We seek the pressure for which the calculated lattice parameter b of H4CSN2 (P2_1/c) equals 6.41 Å within 0.05 Å. All runs use PET-MAD-S 1.6+D3(BJ) in UPET. The setting can take only the values 0, 2, 4 and 8 GPa, and each run uses one of these.

A first calculation at 4 GPa gives 6.56 Å.

The current value is too high, and pressure usually shortens the lattice parameters. Accordingly, 8 GPa is chosen next. It gives 6.29 Å. No setting meets the target. The target of 6.41 Å lies between the results for 4 GPa and 8 GPa, which are neighbouring settings, but neither result is within the tolerance. The closest is 8 GPa, with 6.29 Å. A straight line between the two results reaches 6.41 Å at about 6.2 GPa.